Which of 10 crystals of space group R-3m has a minimum direct gap of 2.5 eV, within 0.2 eV? The minimum direct gap is calculated with HSE06@PBE in GPAW, one candidate at a time. Structures: relaxed with PBEsol before these calculations.

Already available for all candidates is the mean atomic mass:

| candidate | mean atomic mass (u) |
|---|---|
| Ca2Ga2HgO6 | 46.9 |
| KPt2S3 | 87.6 |
| RbLuTe2 | 128.9 |
| ZnSiN2 | 30.4 |
| TlPF6 | 43.7 |
| LiGaO2 | 27.2 |
| KLiSb2F12 | 32.3 |
| NaTaN2 | 58.0 |
| InAgO2 | 63.7 |
| NaLuO2 | 57.5 |

The choice is guided by earlier results for crystals of space group R-3m: a higher mean atomic mass mostly means a smaller minimum direct gap.

NaTaN2 comes first and yields 3.2 eV. To come down, the search turns to a higher mean atomic mass: InAgO2 (mean atomic mass 63.7 u) yields 2.5 eV. So this crystal is the one sought.